Choosing the share of Ga replaced by Al for a target density in Ga2O3 (C2/m)

This section looks for the share of Ga replaced by Al that brings the density of Ga2O3 (C2/m) to 5.4 g/cm³ within 0.1 g/cm³. Each run is a PBEsol calculation in VASP. You can pick from 0, 25, 50, 75 and 100 %, and no other settings are possible for the runs.

At 75 %, our first calculation gives 4.2 g/cm³. The value is below the target, but from a single run we cannot tell the direction. A second run at 50 % gives 4.8 g/cm³. A linear estimate from the last two runs points to about 25 %. We take 25 %, the closest available setting, and get 5.4 g/cm³. That falls within the tolerance, so the search is finished.